**The share of S replaced by Se at which ZnS (rock salt) reaches a target density of states near the Fermi level**

We ask at which share of S replaced by Se the density of states near the Fermi level of ZnS (rock salt) reaches 0.31 states/eV per atom within 0.01 states/eV per atom, and answer this with r2SCAN calculations in the unnamed code. We compute this quantity only at 16.7, 50, 83.3 and 100 %.

At 83.3 %, the calculation yields 0.29 states/eV per atom. The value falls short of the target. Since one run does not reveal the direction, we calculate a second point at 50 % and obtain 0.24 states/eV per atom. A linear estimate from the last two runs puts the target near 97 %, so we run at 100 %, the closest available setting, and obtain 0.31 states/eV per atom. With this value inside the tolerance around the target of 0.31 states/eV per atom, the search concludes.